We seek, among 14 crystals that contain oxygen, a crystal with a shear modulus of 72.11 GPa to within 4.00 GPa. Each candidate is calculated in turn with MACE-MPA-0, using MACE 0.3.16.

The formation energy of each candidate is already known from earlier calculations and is listed in the following table.

\begin{tabular}{lrr}
\hline
candidate & structure & formation energy (eV/atom) \\
\hline
LuYScAlO6 & R3 & -3.510 \\
Cu4SiGeSn2O12 & R3 & -1.362 \\
Sr2LaRuO6 & R-3 & -2.518 \\
IrRuO4 & Cmmm & -1.063 \\
Cd2GeSn2O8 & C2/m & -1.524 \\
Al2Cd3SnO8 & Cm & -1.964 \\
Si3GeO8 & C2/m & -2.521 \\
K5NaAu2O2 & I4/mmm & -0.820 \\
Ti2GaCuO6 & R3 & -2.407 \\
KLaZr2O6 & Pmm2 & -3.305 \\
HfSiO4 & I4\_1/amd & -3.371 \\
Sc2Al4GaInO12 & P-1 & -2.776 \\
ScAlO3 & cubic perovskite & -3.004 \\
Zn7CuO8 & Amm2 & -1.426 \\
\hline
\end{tabular}

Earlier results for crystals that contain oxygen show that those with a higher formation energy mostly have a lower shear modulus. This guides the choice among the candidates.

1. For the first candidate, Al2Cd3SnO8, the shear modulus is found to be 40.66 GPa.
2. This is too low, so a crystal with a lower formation energy comes next: Sc2Al4GaInO12, whose formation energy is −2.776 eV/atom. It gives 63.72 GPa.
3. Joining the last two results by a straight line suggests a formation energy of about −3.071 eV/atom for the target. Among the crystals not yet calculated, ScAlO3, with −3.004 eV/atom, lies nearest, and its result is 124.76 GPa.

The search ends after three runs without a crystal that meets the requirement. Both the values obtained and the guiding rule indicate that a formation energy between −3.004 eV/atom and −2.776 eV/atom would be needed, yet no untried candidate has a formation energy in that range. Of the crystals examined, Sc2Al4GaInO12 came nearest, with 63.72 GPa.